Looking through films with (001) faces for a given ionisation energy

Goal: an ionisation energy of 4.94 eV, within 0.20 eV, among 14 films with (001) faces. The ionisation energy comes from PBE calculations in GPAW, one candidate at a time.

The mean nearest-neighbour distance of each candidate is known from earlier calculations and is listed below.

| candidate | crystal structure | film | mean nearest-neighbour distance (Å) |
|---|---|---|---|
| SnS2(001) | Fd-3m | 13.2 Å | 2.5561 |
| TiCu4S4(001) | I-42m | 21.4 Å | 2.3135 |
| SrCaGe(001) | Pnma | 4.6 Å | 2.9964 |
| CaSe(001) | rock salt | 17.9 Å | 2.9559 |
| LiCl(001) | rock salt | 12.9 Å | 2.5241 |
| YNbO4(001) | P2/c | 5.3 Å | 1.9239 |
| PbSe(001) | rock salt | 15.5 Å | 2.9720 |
| TaNO(001) | P2_1/c | 5.2 Å | 1.9284 |
| InAs(001) | Pa-3 | 3.8 Å | 2.6245 |
| SrO(001) | rock salt | 7.8 Å | 2.5446 |
| In2AsP(001) | P2_13 | 11.1 Å | 2.5625 |
| AgCl(001) | rock salt | 14.0 Å | 2.7837 |
| YN(001) | rock salt | 12.3 Å | 2.3711 |
| MgC2(001) | I4/mmm | 14.1 Å | 1.5713 |

For films with (001) faces, earlier results suggest that a larger mean nearest-neighbour distance mostly goes with a lower ionisation energy, and the choice of candidates follows this.

I start with YNbO4(001), which gives 7.26 eV.

That is too high, so the next candidate should have a larger mean nearest-neighbour distance: SnS2(001), with 2.5561 Å. It gives 5.99 eV.

Since the value is too high, a larger mean nearest-neighbour distance is needed. AgCl(001) has 2.7837 Å and gives 5.51 eV.

Too high, so I pick CaSe(001), whose mean nearest-neighbour distance is larger at 2.9559 Å. Its result is 4.80 eV.

With this, the crystal that meets the target of 4.94 eV is found, and the search ends.